The strain along [010] under uniaxial stress that gives Ba2SrTi3O9 (Pmm2) a chosen mean nearest-neighbour distance

This entry records a search for the strain along [010] under uniaxial stress at which Ba2SrTi3O9 (Pmm2) attains a mean nearest-neighbour distance of 2.0818 Å to within 0.0007 Å, using r2SCAN in the unnamed plane-wave code. For this question the available runs cover -1, 0, +1 and +2 % only.

The search begins at 0 %, where the result is 2.0760 Å. Given that stretching a crystal usually moves its atoms apart, a result that is too low calls for a move toward +1 %. The run there gives 2.0802 Å.

The direction is right but the distance too short. At +2 %, further along, the value comes out at 2.0839 Å. Between the neighbouring settings +1 % and +2 % the result passes the target of 2.0818 Å, but neither of them lands within the tolerance. The best available is +1 %, which gives 2.0802 Å, and a straight line drawn between the two results meets the target at about +1.4 %.

The table that follows lists each of these runs in turn, in the order they were made.

| strain (%) | mean nearest-neighbour distance (Å) |
|---|---|
| 0 | 2.0760 |
| 1 | 2.0802 |
| 2 | 2.0839 |